Finding the biaxial strain in the (100) plane at which Zn5Se3S2 (I-4m2) reaches a given density

In this exercise we look for the biaxial strain in the (100) plane at which Zn5Se3S2 (I-4m2) has a density of 4.924 g/cm³, within 0.005 g/cm³. The calculations are done with PET-OMAD-S in UPET. In this exercise the calculations can be carried out only at the settings 0, +0.5, +1 and +1.5 %, so the answer must be chosen from among these values.

The first run, at 0 %, gives 4.953 g/cm³.

So far the value is too high. Since stretching a crystal usually lowers its density, the next setting should lie on the side that corrects this, and we therefore try +0.5 %, which gives 4.921 g/cm³.

The result is within the tolerance of the target, so we stop here, having made two runs.

An interpolation between the runs places the exact value of 4.924 g/cm³ at about +0.453 %.